**Choice of pressure for a target mean nearest-neighbour distance in Ba3ZnP2S (P4/mmm)**

Task: find the pressure that brings the mean nearest-neighbour distance of Ba3ZnP2S (P4/mmm) to 2.728 Å (tolerance 0.001 Å). Method: PET-MAD-S 1.6, program: UPET. The calculations are restricted to the settings 0, 0.5, 1 and 1.5 GPa.

At 1 GPa, the first run yields 2.721 Å.

The current result is too low. It is known that pressure usually brings the atoms closer together. The search therefore moves to 0.5 GPa, which yields 2.728 Å. The tolerance is met, so no further run is needed.